Using PBE in VASP 6.6.1, we determine at which biaxial strain in the (001) plane the strain normal to the plane of TiWO5 (Pmc2_1) comes to 0.696 %, within 0.070 %. The data set covers the settings -2, -1, +1 and +2 % and no others.

We begin at +1 %, where the calculation gives −0.450 %. The value so far is too low. Since a crystal that is stretched in a plane usually gets thinner across it, the next setting to try is −2 %, which gives 0.739 %.

This is within the tolerance, so the search ends here. For reference, interpolating between the runs gives about −1.89 % as the setting for exactly 0.696 %.